Calculations with MACE-MPA-0+D3(BJ) in MACE search 9 crystals of four elements for a maximum zone-centre phonon frequency without LO shift of 936.88 cm⁻¹, within 30.00 cm⁻¹. One candidate is calculated at a time.

The following table shows the mean nearest-neighbour distance for each candidate, taken from earlier calculations.

```
candidate   structure  mean nearest-neighbour distance (Å)
Sb4Te4SeS        P2/m                                 2.95
ZrHfTi2Se8         Pm                                 2.62
CdAgPO4          Cmcm                                 1.77
Na2ZnSiO4      C222_1                                 1.84
Zn4Cd4Te7S         Cm                                 2.63
Ca2ZrSnO6         R3m                                 2.10
CaTaVO6         F-43m                                 1.98
KBH8O7            P-1                                 1.17
Al5GaAs4P2         Cm                                 2.40
```

Earlier results for crystals of four elements suggest a rule. A larger mean nearest-neighbour distance mostly comes with a lower maximum zone-centre phonon frequency without LO shift. Candidates were chosen with this in mind.

1. The search starts with Zn4Cd4Te7S. The result is 264.26 cm⁻¹.
2. This is too low. A crystal with a smaller mean nearest-neighbour distance is next. This is Al5GaAs4P2, with a mean nearest-neighbour distance of 2.40 Å. It gives 410.84 cm⁻¹.
3. From the last two results, a linear estimate gives a mean nearest-neighbour distance of about 1.57 Å. The next candidate is CdAgPO4, with 1.77 Å. It gives 1006.32 cm⁻¹.
4. A straight line through the last two results puts the target at a mean nearest-neighbour distance of about 1.84 Å. Of the remaining candidates, Na2ZnSiO4 comes nearest, with 1.84 Å. It gives 932.34 cm⁻¹.

This is the crystal that was looked for. No further crystals were checked.